### A search among crystals of space group R3m for a given density

Among 10 crystals of space group R3m, we look for a density of 7.2 g/cm³, within 0.1 g/cm³, and run rev-vdW-DF2 in VASP 6.6.1 on one candidate at a time. Each candidate comes with a known mean atomic mass, listed below.

| candidate | mean atomic mass (u) |
|---|---|
| VInGeC | 62.6 |
| TiVCN | 31.2 |
| GaSbTeSe2 | 95.4 |
| AlGaSbP | 62.4 |
| ScGeSbS4 | 52.5 |
| GaInSeS | 73.9 |
| TaC | 96.5 |
| GaInAsCl | 73.7 |
| HgSbAs | 132.4 |
| TiPbTe3 | 127.6 |

The search draws on earlier results for crystals of space group R3m, in which the density is mostly higher where the mean atomic mass is higher.

The search starts with GaInAsCl and yields 4.2 g/cm³.

The result falls short of the target. We therefore pick TiPbTe3, whose mean atomic mass is higher at 127.6 u, and obtain 7.0 g/cm³.

From a linear estimate, the target lies at a mean atomic mass of about 131.4 u. Among the candidates left, HgSbAs is closest with 132.4 u, giving 7.6 g/cm³.

The screening stops at this point. For the target of 7.2 g/cm³, the results so far and the guiding rule call for a mean atomic mass between 127.6 u and 132.4 u. None of the candidates still untried lies in that interval. Of the crystals computed, TiPbTe3 comes closest, with 7.0 g/cm³.